## TiAl2Co (R3m): setting the work function by thickness of a film with (11-20) faces

The question is which thickness of a film with (11-20) faces brings the work function of TiAl2Co (R3m) to 3.85 eV, within 0.02 eV. Calculations with r2SCAN in VASP answer it. The set of possible settings is limited to 4.3, 5.7, 7.1 and 8.5 Å.

Run one is at 8.5 Å. It gives 3.54 eV. The first setting lay at the edge of the range. The resulting value was too low. The search could only continue in one direction. It continued with 7.1 Å. The value there is 3.84 eV. This meets the target of 3.85 eV within the tolerance. The search stops after two runs.